Adjustment of the change in volume per atom of TiSnPb2O6 (Pmm2) by pressure

The aim is to determine the pressure for which TiSnPb2O6 (Pmm2) attains a change in volume per atom of -3.8 %, within a tolerance of 0.3 %. The calculations are carried out in Quantum ESPRESSO with PBEsol. Calculations are available only at the following settings: 2, 4, 6 and 8 GPa.

The search begins at 6 GPa, where the result is -4.3 %. As the result falls short of the target and the direction of change is not yet known, a further run follows at 4 GPa, giving -3.0 %. No available setting meets the tolerance. The target of -3.8 % lies between the results for the neighbouring settings 4 GPa and 6 GPa, but neither is close enough. The closer of the two is 6 GPa, with -4.3 %. Linear interpolation between the two results reaches the target at about 5.2 GPa.